Selection by electronic permittivity among crystals with the rock-salt structure

This entry records a search among 9 crystals with the rock-salt structure for one with an electronic permittivity of 3.6, to within 0.1. Candidates are calculated one after another using r2SCAN+D3(BJ)-ATM in the unnamed plane-wave code.

For each candidate, the minimum direct gap is available from earlier work and is summarised here.

| candidate | minimum direct gap (eV) |
|---|---|
| MgSe | 3.6 |
| NaI | 4.5 |
| NaH | 5.3 |
| NaF | 7.4 |
| NaCl | 6.1 |
| KF | 7.0 |
| SrO | 3.9 |
| MgS | 4.8 |
| NaBr | 5.1 |

The choice is guided by a trend seen in earlier results for crystals with the rock-salt structure: where the minimum direct gap is larger, the electronic permittivity is mostly lower.

1. Starting with NaBr, the result was 2.7.
2. The result falls short of the target. The next candidate is therefore NaI, whose minimum direct gap is smaller at 4.5 eV. Its result was 3.2.
3. A linear estimate from the last two results placed the target at a minimum direct gap of about 4.0 eV. The nearest candidate left was SrO (3.9 eV), which gave 3.5.

This identifies the crystal in question, and no further candidates were examined.